On the strain along [1-100] under uniaxial stress required for a given mean nearest-neighbour distance of Si3Ge2Sn (P3m1)

At what strain along [1-100] under uniaxial stress does the mean nearest-neighbour distance of Si3Ge2Sn (P3m1) reach 2.4420 Å, to within 0.0006 Å? This question is addressed here by calculations with PBE in VASP 6.6.1. The set of settings at which calculations were possible is limited to -2, -1, 0, +1 and +2 %.

The starting point is 0 %, for which the calculation returns 2.4508 Å. The search has so far produced a value that is too high. As stretching a crystal usually moves its atoms apart, the next run is made at −2 %, which returns 2.4423 Å. The result is therefore within the tolerance, and the search concludes.